**Screening crystals of three elements by effective hole mass**

We search 9 crystals of three elements for an effective hole mass of 1.38 mₑ, within 0.10 mₑ, calculating one candidate at a time with revPBE+D3(BJ) in SIESTA. The structures come from an earlier relaxation with PBEsol.

From earlier calculations, each candidate has the following band gap:

```
candidate,structure,band gap (eV)
Al4Sb3As,P-43m,0.93
Si3CO8,Cmmm,2.07
Mg4ZnO5,I4/mmm,3.01
SiGeO4,P2_1,4.29
MgGeO3,C2/m,2.94
Si3PbC4,Amm2,0.58
InAlN2,R3m,1.02
Ge3CO8,Cmmm,0.68
Al4SbAs3,P-43m,0.82
```

Earlier results for crystals of three elements show that those with a larger band gap mostly have a larger effective hole mass. We use this to guide the choice. The first candidate is Si3PbC4. It gives 0.38 mₑ. That is too low, so we turn to a crystal with a larger band gap: InAlN2, with 1.02 eV. It gives 0.38 mₑ. The value is too low. Next comes MgGeO3, whose band gap of 2.94 eV is larger, and it gives 3.01 mₑ. A straight line through the last two results puts the target at a band gap of about 1.75 eV. Of the candidates left, Si3CO8 comes nearest (2.07 eV), and it gives 1.42 mₑ. So this is the crystal we want. The search takes four runs in total.